Setting the lattice parameter b of MgZn3O4 (Cm) by varying the pressure

We search for the pressure at which the lattice parameter b of MgZn3O4 (Cm) equals 3.263 Å within 0.003 Å, using CHGNet 0.3.0 in the chgnet package. Runs can only be done at 0, 2.5, 5 and 7.5 GPa. Nothing in between is available.

The search begins at 7.5 GPa, with a result of 3.252 Å. So far the result is too low. It is known that pressure usually shortens the lattice parameters. This points to 2.5 GPa as the next setting, and it gives 3.283 Å. A straight line through the last two runs reaches the target at about 5.7 GPa. The nearest available setting is 5 GPa, which gives 3.265 Å. This meets the tolerance, which ends the search after three runs.